The question is at which biaxial strain in the (100) plane the density of La2ScAlO6 (C2/m) reaches 6.074 g/cm³, within 0.020 g/cm³. I answered it with PBEsol calculations in SIESTA 5.4.2. The settings available to me are -1.5, 0, +1.5 and +3 %, and nothing in between.

At 0 %, the first result is 6.195 g/cm³. Right now the value is too high. Since stretching a crystal usually lowers its density, I moved to +3 %. The value there is 5.957 g/cm³. A linear estimate through the last two runs points to about +1.5 %. +1.5 % is the nearest setting available, and it gives 6.077 g/cm³. So the answer is +1.5 %, where the result is 6.077 g/cm³. The search took three runs.